Goal: a band gap of 2.8 eV, to within 0.1 eV. The candidates are 8 crystals of space group I4_1md. SCAN calculations in VASP 6.6.1 are run for one at a time. Each crystal structure was first relaxed with PBE, then used in these calculations. We already have the mean atomic mass for all candidates:

| candidate | mean atomic mass (u) |
|---|---|
| HfSiO4 | 45.1 |
| SnSiO4 | 35.1 |
| TaN | 97.5 |
| Au2BrCl | 127.3 |
| SiGeO4 | 27.5 |
| TiSnO4 | 38.4 |
| NbN | 53.5 |
| LaAlGe | 79.5 |

For crystals of space group I4_1md, earlier results help. When the mean atomic mass is higher, the band gap is mostly smaller. The choice follows this trend.

The first candidate is NbN. Its band gap comes out at 0.5 eV.

That is too low. So a crystal with a lower mean atomic mass comes next: SiGeO4, whose mean atomic mass is 27.5 u. It gives 3.3 eV.

By a straight line through the last two points, the target needs a mean atomic mass near 32.1 u. SnSiO4 is closest, at 35.1 u, and gives 2.8 eV.

The result matches 2.8 eV within the tolerance. The search among the crystals stops here.